### Screening crystals of four elements for a target value of minimum direct gap

The question here is which of 10 crystals of four elements has a minimum direct gap of 2.6 eV, within 0.2 eV. The minimum direct gap is calculated with HSE06 in the unnamed plane-wave code, for one candidate at a time.

Previous calculations have already established the volume per atom of the candidates, and these values are listed here.

| candidate | volume per atom (Å³) |
|---|---|
| Al2GaSbAs2 (P3m1) | 25.0 |
| MgGaInTe4 (I-4) | 34.1 |
| MgGaInSe4 (R3m) | 26.0 |
| GaInHgTe4 (I-4) | 34.1 |
| ScTaPb2O6 (Fm-3m) | 13.4 |
| ScAgSeS (R3m) | 20.8 |
| Ca2GaAgTe4 (I-42m) | 37.6 |
| Ca2AuBrO2 (R-3m) | 20.0 |
| Sc2TaNbO8 (P2) | 11.6 |
| TaNbGa2O8 (P2) | 10.6 |

Earlier results for crystals of four elements show that those with a larger volume per atom mostly have a smaller minimum direct gap. This guides the choice among the candidates. We begin with Ca2AuBrO2, for which the calculation gives 4.1 eV. To bring the result down, a crystal with a larger volume per atom is chosen, namely MgGaInSe4 at 26.0 Å³, and it yields 0.5 eV. Taking the last two results as lying on a straight line, one expects the target near a volume per atom of 22.5 Å³. We therefore calculate ScAgSeS, whose volume per atom of 20.8 Å³ is the closest left, and obtain 2.7 eV. This is the crystal that was sought, and the search ends here.